At which pressure does the minimum optical phonon frequency of HfNiSi (half-Heusler) reach 272.6 cm⁻¹, within 2.0 cm⁻¹? We answer this with calculations using PBE in CP2K. For this question, the runs are limited to 0, 4, 8 and 16 GPa. Other settings cannot be computed here.

We start at 0 GPa and get 235.3 cm⁻¹. Here is what we know so far: the first run used the end of the range, and its value is too low. The remaining settings all lie on one side of it. Trying 4 GPa next, we get 245.1 cm⁻¹. The linear estimate from the last two runs is about 15.2 GPa. The closest setting we can use is 16 GPa, which gives 271.2 cm⁻¹. This falls within the tolerance, so the search is finished.

For an overview, the following table collects all the runs in the order they were carried out.

| pressure (GPa) | min. optical phonon at Γ (cm⁻¹) |
|---|---|
| 0 | 235.3 |
| 4 | 245.1 |
| 16 | 271.2 |